**Searching crystals that contain zinc for a chosen band gap**

Which of 15 crystals that contain zinc has a band gap of 1.582 eV, to within 0.100 eV? We calculate the band gap for one candidate at a time, using PBEsol in SIESTA 5.4.2. These calculations start from crystal structures that had been relaxed with another method, namely r2SCAN. The mean atomic mass is already known for all the candidates. It is listed below.

\begin{tabular}{lr}
\hline
candidate & mean atomic mass (u) \\
\hline
Zn3As2P4 (P-43m) & 52.2 \\
NaZnBO3 (C2/c) & 24.5 \\
ZnSn3Te4 (P4/mmm) & 116.5 \\
Zn2Sn2SbAs2P (C2) & 83.8 \\
MgZnO2 (P3m1) & 30.4 \\
ZnGaAu (P-62m) & 110.7 \\
Zn4Sn4Sb2AsP5 (P1) & 75.6 \\
Zn3AlAs2P (P-6m2) & 57.7 \\
Zn8Te7Se (Pmm2) & 93.5 \\
Zn4CdO5 (I-4m2) & 45.4 \\
Zn7Se3S4 (R3m) & 58.8 \\
Zr5ZnPb3 (P6\_3/mcm) & 127.0 \\
Hf2ZnO5 (Cmcm) & 62.8 \\
MgZn4O5 (C2/m) & 36.6 \\
ZnSiO3 (Imm2) & 28.3 \\
\hline
\end{tabular}

We can use earlier results for crystals that contain zinc here: those with a higher mean atomic mass mostly have a smaller band gap, so this guides the choice.

We start with ZnSn3Te4, whose band gap comes out as 0.000 eV. We are below the target, so we go to Zn2Sn2SbAs2P, whose mean atomic mass is lower at 83.8 u. This gives 0.000 eV. That falls short of the target, so we choose a candidate with a lower mean atomic mass, namely Zn4CdO5 at 45.4 u. The calculation gives 0.411 eV. Since the value is too low, we look for a lower mean atomic mass. ZnSiO3 has 28.3 u, and its result is 2.651 eV. Fitting a straight line to the last two results, we expect the target near a mean atomic mass of 36.5 u. We try MgZn4O5, the nearest remaining candidate at 36.6 u, and get 1.524 eV. The result is near enough to 1.582 eV, and this crystal is the one we wanted.